**ScAl3O6 (R3): solving for the share of Al replaced by In that yields a given lattice parameter c**

We want to find the share of Al replaced by In at which ScAl3O6 (R3) has a lattice parameter c of 13.211 Å, give or take 0.060 Å. The runs use PBEsol in VASP 6.6.1. The set of settings that can be run is fixed to 0, 33.3, 66.7 and 100 %.

The first run, at 66.7 %, gives 13.986 Å. Too high so far. A second run at 0 % will show which direction to take, and it gives 13.223 Å. That is close enough to 13.211 Å, and the search ends after two runs.